This search aimed to find, among 9 crystals of space group P3m1, one whose minimum optical phonon frequency came within 3 cm⁻¹ of 141 cm⁻¹. Each candidate was calculated in turn with PET-OMat-S using UPET.

Values of the bulk modulus for all candidates came from earlier calculations and are shown below.

```
candidate,bulk modulus (GPa)
TiV2MoN4,315
FeRhBiAs,71
Al2InBAs4,67
Al2GaCu2,93
Al2Ga3In3As8,55
Al6CoNiCu2,119
MnCrBiP,63
NiPtRuSi6,147
Cu8Se3S5,79
```

Earlier results for crystals of space group P3m1 showed that those with a higher bulk modulus mostly had a higher minimum optical phonon frequency, and this guided the choice of candidates.

For the first candidate, Al2InBAs4, the calculation gave a minimum optical phonon frequency of 44 cm⁻¹. To bring the value up, the search moved to a higher bulk modulus: TiV2MoN4, with 315 GPa, gave 141 cm⁻¹. This crystal therefore matched the target of 141 cm⁻¹, and the search was complete after two runs.